**Biaxial strain in the (0001) plane as a handle on the mean nearest-neighbour distance of ScGa2InO6 (R3)**

What we want is the biaxial strain in the (0001) plane at which ScGa2InO6 (R3) has a mean nearest-neighbour distance of 1.957 Å, give or take 0.001 Å. To find it, we run PBEsol calculations in VASP. Here the choice is fixed in advance: a run is possible at -1.5, -0.75, 0, +0.75 and +1.5 % and at no other setting.

Starting with 0 %, the result is 1.970 Å. With the value too high, and given that stretching a crystal usually moves its atoms apart, the next setting to try is -1.5 %. It gives 1.957 Å. Here the result is inside the tolerance, and the search is done after two runs.